# Screening crystals of four elements by their Debye temperature

Among 11 crystals of four elements, one is sought whose Debye temperature is 200.3 K within 20.0 K. Calculations with PBEsol in CP2K 2026.2 are run on one candidate after another.

From earlier calculations, we already know the mean nearest-neighbour distance of every candidate. The table lists them.

```
candidate,mean nearest-neighbour distance (Å)
Sr2TiIrO6 (I4/m),2.103
Hg4TeSe2S (P3m1),2.654
CaHgC2O6 (R-3),1.513
NbWAsP3 (Cm),2.451
Ba2CuTeSe6 (I4/m),2.717
Si2GeSnO8 (Pmmm),1.837
InTlSeS (R3m),2.821
Ge6Te2Se3S (C2/m),2.795
TaCoIrRu (Pmmm),2.666
PtGeTeSe (P4/mmm),2.769
CsKIBr (P4mm),3.420
```

Among crystals of four elements, a larger mean nearest-neighbour distance has mostly gone with a lower Debye temperature in earlier results. That guides the choice here.

1. Candidate one is TaCoIrRu, which gives 441.8 K.
2. The result is too high. We move to CsKIBr, whose mean nearest-neighbour distance is larger at 3.420 Å, and get 109.8 K.
3. Since the result is too low, we turn to InTlSeS, which has a smaller mean nearest-neighbour distance (2.821 Å). It gives 204.1 K.

This is the crystal we were looking for, so the search stops here.